The question is which of 17 films with (11-20) faces has an ionisation energy of 4.2 eV, within 0.1 eV. The ionisation energy is calculated with PBE+D3(BJ) in Quantum ESPRESSO, one candidate at a time. The crystal structures had been relaxed with PBE before these calculations. Input data: the band gap of each candidate, from earlier calculations.

| candidate | crystal structure | film | band gap (eV) |
|---|---|---|---|
| Si3PbC4(11-20) | P3m1 | 8.1 Å | 0.265 |
| Zn2TeSe(11-20) | P3m1 | 6.3 Å | 2.055 |
| MgSiN2(11-20) | R3m | 4.6 Å | 1.273 |
| RbClO3(11-20) | R3m | 12.1 Å | 5.224 |
| CdTe(11-20) | wurtzite | 11.6 Å | 1.398 |
| Al4AsP3(11-20) | R3m | 7.9 Å | 1.322 |
| Al2O3(11-20) | R-3 | 4.8 Å | 3.404 |
| In2AsP(11-20) | R3m | 8.6 Å | 0.984 |
| Na3BrCl2(11-20) | P-6m2 | 8.0 Å | 4.224 |
| Al3As2P(11-20) | P3m1 | 8.0 Å | 1.222 |
| CsKO(11-20) | – | 8 Å, K at the surface | 0.438 |
| Al5As3P2(11-20) | R3m | 8.0 Å | 1.240 |
| Al2Ga2SbP2N(11-20) | – | 8 Å, N at the surface | 1.296 |
| MgZnO2(11-20) | P3m1 | 4.9 Å | 2.214 |
| Hg3TeSeS(11-20) | P3m1 | 8.9 Å | 0.662 |
| ZnSnN2(11-20) | R3m | 6.8 Å | 0.271 |
| LiCl(11-20) | wurtzite | 11.8 Å | 5.864 |

Among films with (11-20) faces, a larger band gap mostly goes with a higher ionisation energy. Earlier results show this. The search uses it as a guide. First, Al3As2P(11-20) is tried. Its ionisation energy is 5.5 eV. The value lies above the target. So the next candidate should have a smaller band gap. Si3PbC4(11-20) is chosen, at 0.265 eV. Its result is 4.2 eV. This crystal matches the target of 4.2 eV. The search is complete after two runs.